The target was a uniaxial stress of 0.64 GPa for GaCuSe2 (I-42d), with a tolerance of 0.09 GPa, and the setting to find was the strain along [100] under uniaxial stress. All runs used HSE06 in the unnamed plane-wave code. The set of settings open to calculation was -1.6, -0.8, +0.8 and +1.6 %, and nothing else.

The first run, at +1.6 %, gave 0.87 GPa.

With the result too high, I used the fact that more stretching needs more tensile stress to pick the side of the next step. +0.8 % gave 0.43 GPa. The target of 0.64 GPa could not be reached with the available settings. It sat between the results for the adjacent settings +0.8 % and +1.6 %, neither of which was within the tolerance. +0.8 % was the closer one, at 0.43 GPa, and linear interpolation suggested about +1.18 %.